I look for an effective electron mass of 0.941 mₑ, within 0.020 mₑ, among 12 crystals that contain nitrogen. Each candidate is calculated separately with mBJ in VASP 6.6.1. All structures had been relaxed with HSE06 first. I start from the band gaps calculated earlier for each candidate.

```json
[
  {"candidate": "MgZnC2N4 (I2_12_12_1)", "band gap (eV)": 5.5},
  {"candidate": "MgCN2 (R-3m)", "band gap (eV)": 5.2},
  {"candidate": "Sc2AlInN4 (P4mm)", "band gap (eV)": 1.1},
  {"candidate": "SrTaNO2 (P4mm)", "band gap (eV)": 2.7},
  {"candidate": "ZnCN2 (R-3m)", "band gap (eV)": 3.7},
  {"candidate": "ZnSiN2 (Pna2_1)", "band gap (eV)": 4.4},
  {"candidate": "ZnCN2 (I-42d)", "band gap (eV)": 5.2},
  {"candidate": "MgZn3C4N8 (R-3m)", "band gap (eV)": 3.6},
  {"candidate": "MgWN2 (P6_3/mmc)", "band gap (eV)": 1.3},
  {"candidate": "MgZnC2N4 (P2/m)", "band gap (eV)": 3.6},
  {"candidate": "CaTaNO2 (P4mm)", "band gap (eV)": 3.4},
  {"candidate": "BaTaNO2 (P4mm)", "band gap (eV)": 2.5}
]
```

Previous results for crystals that contain nitrogen link band gap and effective electron mass. Those with a larger band gap mostly have a larger effective electron mass, and I choose on that basis.

I begin with ZnSiN2 and get an effective electron mass of 0.369 mₑ. Too low a result was obtained, and the next candidate, MgZnC2N4 (I2_12_12_1), was picked for its larger band gap of 5.5 eV. Its result is 0.940 mₑ. Done: MgZnC2N4 (I2_12_12_1), with 0.940 mₑ.